Searching among films with (11-20) faces for a target ionisation energy

To find which of 11 films with (11-20) faces reaches an ionisation energy of 4.667 eV within 0.070 eV, the candidates are calculated one by one with HSEsol in the unnamed plane-wave code. Before these calculations, all structures were relaxed with PBEsol. The table below lists the band gap of each candidate, taken from earlier calculations.

```
candidate,crystal structure,film,band gap (eV)
ScZnAlO4(11-20),R3m,8.0 Å,4.72
Al3InSb3As(11-20),R3m,4.3 Å,1.36
InAgO2(11-20),R-3m,9.8 Å,1.66
Mg2Zn2CdS5(11-20),R3m,3.9 Å,3.59
GaAlP2(11-20),R3m,7.7 Å,1.91
Ga5As3P2(11-20),R3m,7.9 Å,1.62
Pb5TeSeS3(11-20),R3m,8.6 Å,1.67
GaAlN2(11-20),R3m,6.3 Å,3.23
AlInSbAs(11-20),P3m1,13.0 Å,1.39
Zn3Hg2S5(11-20),R3m,5.9 Å,2.72
Al4SbAsP2(11-20),R3m,10.0 Å,0.89
```

For films with (11-20) faces, earlier results indicate that a larger band gap usually comes with a higher ionisation energy. The search uses this as a guide.

1. A first calculation for GaAlP2(11-20) yields 6.074 eV.
2. With the value too high, Al3InSb3As(11-20) follows, having a smaller band gap of 1.36 eV. It gives 4.625 eV.

Here the tolerance is met, and this crystal is the one that was looked for.